Find, among 14 crystals of space group R3 that contain oxygen, one with a band gap of 6.860 eV within 0.100 eV. Each candidate is calculated in turn with HSE06@PBE in GPAW 26.7.0. A separate method, LDA, was used to relax the structures first.

The candidates, with their known mean atomic mass:

```
candidate  mean atomic mass (u)
MgZnGe2O6                    33
SnPbBi2O6                    84
KLiTaNbO6                    42
MgZnSn2O6                    42
Li2TaSbO6                    41
AlIn3O6                      47
Mg2GeSnO6                    34
YAl3O6                       27
MgHf2ZnO6                    54
Ga3InO6                      42
Li7TaO6                      23
Mg2SiGeO6                    25
Al2GaInO6                    33
MgZnSi2O6                    24
```

Use the trend found earlier for crystals of space group R3 that contain oxygen: a higher mean atomic mass mostly means a smaller band gap. Candidate 1 is AlIn3O6, which gives 3.535 eV. Too low, so the next pick has a lower mean atomic mass: MgZnSi2O6, 24 u, giving 6.965 eV. Linear estimate from the last two results: a mean atomic mass of about 25 u. The closest remaining candidate is Mg2SiGeO6, at 25 u. It gives 6.876 eV. This is the one looked for. It agrees with 6.860 eV within the tolerance.